**Target mean nearest-neighbour distance: candidates among crystals that contain tantalum**

The task is to find a mean nearest-neighbour distance of 2.7400 Å, within 0.0300 Å, among 14 crystals that contain tantalum. Candidates are calculated one at a time using rev-vdW-DF2 in CP2K. The mean atomic masses of the candidates, known in advance, are:

| candidate | mean atomic mass (u) |
|---|---|
| TiTaSiGe (Pmmm) | 82.4 |
| TaMoTe2S2 (P3m1) | 99.4 |
| Ta2TeSe2S (P3m1) | 113.3 |
| Hf4Ta2NbC7 (C2/m) | 89.5 |
| TaMo2 (Fmmm) | 124.3 |
| ZrTaNb2N4 (P-6m2) | 64.3 |
| Ta3Mo (Fm-3m) | 159.7 |
| TaW3 (Cmmm) | 183.1 |
| Ta3Nb2VN3 (Cm) | 91.3 |
| Ta2O5 (Cmcm) | 63.1 |
| HfTaSi2 (P4/mmm) | 103.9 |
| Sr2TaAlO6 (Fm-3m) | 47.9 |
| TaVC2 (R-3m) | 64.0 |
| TaS2 (P6_3/mmc) | 81.7 |

Candidates are chosen using a trend seen in earlier results for crystals that contain tantalum. Those with a higher mean atomic mass mostly show a larger mean nearest-neighbour distance.

1. The first candidate is TaS2, and its mean nearest-neighbour distance comes out as 2.4758 Å.
2. The value is short of the target, so we pick Ta2TeSe2S, whose mean atomic mass is higher at 113.3 u. The calculation gives 2.6021 Å.
3. A straight line through the last two results puts the target at a mean atomic mass of about 147.8 u. Of the remaining candidates, Ta3Mo comes nearest (159.7 u), and it gives 2.8213 Å.
4. Since the value is above the target, we turn to TaMo2, with a lower mean atomic mass of 124.3 u. It returns 2.7252 Å.

This is within the tolerance, so this crystal is the one sought.